For WO3 (ReO3 type), I searched for the biaxial strain in the (001) plane that sets its strain normal to the plane to −0.140 %, within 0.030 %, using AM05 in VASP. I could only run the calculations at -2, -1, +1 and +2 %, so the answer has to come from those settings.

My first run, at −1 %, gives 0.156 %. So far the value was too high. It is well established that a crystal that is stretched in a plane usually gets thinner across it, so the next setting to try was +2 %, and it gave −0.287 %. Fitting a straight line to the last two runs points to about +1.0 %. The nearest setting, +1 %, gives −0.147 %. Since this is within the tolerance, there was no need for another run.